A crystal of the required Young's modulus among crystals of space group P4/nmm

We searched among 11 crystals of space group P4/nmm for one with a Young's modulus of 193.61 GPa, within 6.00 GPa, calculating the Young's modulus of one candidate at a time with MACE-MPA-0 in MACE 0.3.16. The table below lists the mean nearest-neighbour distance of each candidate, taken from earlier calculations.

\begin{tabular}{lr}
\hline
candidate & mean nearest-neighbour distance (Å) \\
\hline
TiNiSi & 2.4328 \\
LaCrSi & 2.6985 \\
TiVAs & 2.5849 \\
RbCuAgBr4 & 2.7208 \\
NaZnP & 2.6685 \\
CrWN & 2.0001 \\
LaFePS & 2.5459 \\
NbWC & 2.1306 \\
Li2CeP2 & 2.5004 \\
KCeTiO4 & 2.0958 \\
EuAgPdAs2 & 2.7174 \\
\hline
\end{tabular}

Among crystals of space group P4/nmm, earlier results showed that the Young's modulus was mostly lower where the mean nearest-neighbour distance was larger. The search followed this trend.

1. For the first candidate, KCeTiO4, the calculation gave 111.15 GPa.
2. The value lay below the target, so the search moved to a smaller mean nearest-neighbour distance. For CrWN, with 2.0001 Å, the calculation gave 198.99 GPa.

The value was close enough to 193.61 GPa, and the search stopped with this crystal.